# The maximum zone-centre phonon frequency without LO shift across crystals of space group P-3m1 and the search for a target value

Among 9 crystals of space group P-3m1, which one reaches a maximum zone-centre phonon frequency without LO shift of 292 cm⁻¹, within 20 cm⁻¹? We calculate the maximum zone-centre phonon frequency without LO shift with PET-OMat-S in UPET, candidate by candidate. The mean nearest-neighbour distance of every candidate is known from earlier calculations. Here they are.

```
candidate   mean nearest-neighbour distance (Å)
AlMoN2                                    2.067
Ni2CuAuSn2                                2.640
AuPtSn2                                   2.769
BaSr2Sn3O9                                2.227
Ni2Pt                                     2.514
Al6Cu2Pt                                  2.515
CeAg2As2                                  2.739
Li2MnN2                                   1.958
Ta5AlC6                                   2.220
```

For crystals of space group P-3m1, mean nearest-neighbour distance and maximum zone-centre phonon frequency without LO shift tend to move in opposite directions. A larger mean nearest-neighbour distance mostly means a lower maximum zone-centre phonon frequency without LO shift. This trend steers the search.

We start with CeAg2As2. The result is 171 cm⁻¹.

The result is too low. Ni2CuAuSn2 has a smaller mean nearest-neighbour distance, namely 2.640 Å. It comes out at 188 cm⁻¹.

Linear estimate from the last two results: mean nearest-neighbour distance about 2.034 Å. Closest remaining candidate AlMoN2 (2.067 Å) gives 723 cm⁻¹.

Drawing a straight line through the last two results gives about 2.529 Å for the mean nearest-neighbour distance. Of those left, Al6Cu2Pt (2.515 Å) is nearest: 283 cm⁻¹.

This is the crystal we wanted. No further candidates are needed.